I searched for the biaxial strain in the (001) plane that gives ZrSiS (P4/nmm) a volume per atom of 17.091 Å³, accepting a deviation of 0.050 Å³. All runs used PBEsol with GPAW. Runs are possible at -2.4, -1.2, 0, +1.2 and +2.4 % and at no other settings.

At 0 %, the calculation gives 16.545 Å³.

Because stretching a crystal usually gives it more volume, and the current value is too low, the appropriate next step is +1.2 %. The run there gives 16.827 Å³.

Drawing a straight line through the two most recent points puts the target near +2.3 %, so the next run is at +2.4 %, the closest setting available, and it yields 17.121 Å³.

With the result inside the tolerance, the search stops at this point.